### Screening of crystals of space group Ima2 by effective hole mass

Calculations with r2SCAN in VASP were made, one candidate at a time, to find which of 12 crystals of space group Ima2 had an effective hole mass of 0.23 mₑ within 0.05 mₑ. Values of the band gap from earlier calculations are given below for all candidates.

| candidate | band gap (eV) |
|---|---|
| MgSnTeSe | 0.53 |
| CdSnTeSe | 0.35 |
| In2TeO | 0.85 |
| AlIn3SbAsP2 | 0.53 |
| CdZnS2 | 1.90 |
| TeSeO4 | 3.34 |
| Tl2SeS | 0.60 |
| NbAg3Te3Se | 1.23 |
| PtSnSeS3 | 0.68 |
| In2Pb2O5 | 1.67 |
| In2AsP | 0.50 |
| GeSnN2 | 0.94 |

For crystals of space group Ima2, a larger band gap had mostly gone with a larger effective hole mass in earlier results, and this was used to decide which candidate to try. First, CdZnS2 was calculated: 0.42 mₑ. The result was too high. Next came In2Pb2O5, with a smaller band gap of 1.67 eV, which gave 1.27 mₑ. Against the rule of thumb, In2Pb2O5 took the result further from the target. The band gap was clearly not the only factor, and the search continued. Being too high, the result pointed to a smaller band gap. CdSnTeSe (0.35 eV) was calculated next and gave 0.26 mₑ. The crystal sought had been found, after three runs.